**Search over pressure for a target mean nearest-neighbour distance of Al6Cu2Rh (C2/m)**

At which pressure does the mean nearest-neighbour distance of Al6Cu2Rh (C2/m) reach 2.4272 Å, within 0.0040 Å? r2SCAN calculations in VASP answer this. No setting other than 0, 5, 10 and 15 GPa can be run.

The first run, at 0 GPa, gives 2.4908 Å. The current result is too high. Because pressure usually brings the atoms closer together, the step goes to 5 GPa. It gives 2.4552 Å.

The linear estimate from the last two runs is about 8.9 GPa, so the next run is at 10 GPa, the closest available setting: 2.4262 Å. The result is close enough to 2.4272 Å, and the search ends here.